The aim is to find the pressure that brings the phonon-limited electron mobility at 300 K of Al4C3 (R-3m) to 262.3 cm²/(V s) within 5.0 cm²/(V s). We calculate this with PBEsol in Quantum ESPRESSO. The mobility also draws on other calculations: HSE06 bands from VASP, and GGA electron–phonon couplings from Quantum ESPRESSO. We compute this quantity only at 0, 4, 8, 12 and 16 GPa.

A first calculation at 8 GPa gives 292.1 cm²/(V s). Being too high, this result needs a second run to indicate the direction. At 16 GPa, we obtain 315.8 cm²/(V s). A straight line through the last two runs reaches the target at about -2.1 GPa. The nearest available setting, 0 GPa, gives 247.7 cm²/(V s). A linear estimate from the last two runs puts the target near 3.4 GPa, so we run at 4 GPa, the closest available setting, and obtain 273.9 cm²/(V s). No setting meets the tolerance. The target of 262.3 cm²/(V s) lies between the results for the neighbouring settings 0 GPa and 4 GPa, but neither falls close enough. The closest is 4 GPa, with 273.9 cm²/(V s), and a straight line between the two results reaches the target at about 2.2 GPa.